### The ionisation energy of films with (010) faces and the search for a target value

We look among 13 films with (010) faces for an ionisation energy of 4.78 eV within 0.10 eV, calculating one candidate after another with PBEsol in VASP.

From earlier calculations, the candidates have the following mean nearest-neighbour distances.

| candidate | crystal structure | film | mean nearest-neighbour distance (Å) |
|---|---|---|---|
| Al2GaSb2As(010) | Imm2 | 19.1 Å | 2.531 |
| MgZnO2(010) | Pmc2_1 | 5.6 Å | 1.892 |
| Ge2SnN4(010) | P2_1/m | 8.0 Å | 1.838 |
| SnSiO4(010) | Pc | 10.7 Å | 1.686 |
| V2O5(010) | Pmmn | 11.5 Å | 1.696 |
| Li3AlGa2O6(010) | C2/m | 4.3 Å | 1.885 |
| Sb4Te3Se3(010) | C2/m | 4.2 Å | 2.642 |
| BaSn2PbS4(010) | C2/m | 10.5 Å | 2.692 |
| YScInN3(010) | Imm2 | 9.4 Å | 2.258 |
| Al3InAs4(010) | Cm | 10.2 Å | 2.465 |
| MgZn2CdTe4(010) | Cm | 6.6 Å | 2.641 |
| NaLiAl2O4(010) | C2/m | 4.3 Å | 1.900 |
| Sc4AlN5(010) | Immm | 8.9 Å | 2.139 |

Guide: for films with (010) faces, earlier results show a lower ionisation energy mostly where the mean nearest-neighbour distance is larger. The first candidate is SnSiO4(010), with an ionisation energy of 7.97 eV. Above the target, so a larger mean nearest-neighbour distance is needed: BaSn2PbS4(010), at 2.692 Å, gives 3.89 eV. The last two results, joined by a straight line, point to a mean nearest-neighbour distance near 2.473 Å. Al3InAs4(010), at 2.465 Å, comes nearest and gives 5.31 eV. A straight line through the last two results puts the target at a mean nearest-neighbour distance of about 2.550 Å. Nearest among those left is Al2GaSb2As(010) (2.531 Å), which gives 4.79 eV. This matches 4.78 eV within the tolerance, so this crystal is the one looked for.